Exercise: at which biaxial strain in the (100) plane does the mean nearest-neighbour distance of Nb3WO8 (Cmmm) reach 2.011 Å, within 0.001 Å? We answer this with r2SCAN calculations in VASP. Consider only -0.75, 0, +0.75 and +1.5 %, since runs at any other setting are not possible here.

We begin at 0 % and obtain 1.994 Å. The value so far is too low. Since stretching a crystal usually moves its atoms apart, the next setting is +1.5 %. It gives 2.011 Å. Since this agrees with the target 2.011 Å within the tolerance, the search stops here.